The question is at which biaxial strain in the (001) plane the density of BaCaHfTiO6 (I-4) reaches 6.965 g/cm³, within 0.020 g/cm³. Calculations with LDA in VASP answer it. Each run must use one of the settings -4.5, -3, -1.5 and 0 %.

At 0 % the result is 6.699 g/cm³. The value so far is too low. It is known that stretching a crystal usually lowers its density. The next setting is chosen on the side this points to. That setting is -3 %. It gives 6.965 g/cm³. This is close enough to the target. No further runs are needed.